For Zr (hcp), the question is what pressure gives a shortest interatomic distance of 3.12 Å, within 0.02 Å. Runs at different settings were calculated in the unnamed code with PBE. No settings other than -2, -1, 0, 1.8, 9, 30, 45 and 60 GPa can be used in the calculations.

The first run, at 0 GPa, gives 3.19 Å. The current result is too high. From physics it is known that pressure usually brings the atoms closer together. Following this, the next run used 45 GPa and gave 2.85 Å.

The last two results suggest, using a straight line, that the target lies at about 9.3 GPa. The run at 9 GPa, the nearest available setting, gives 3.11 Å. This meets the target of 3.12 Å within the tolerance, and the search ends.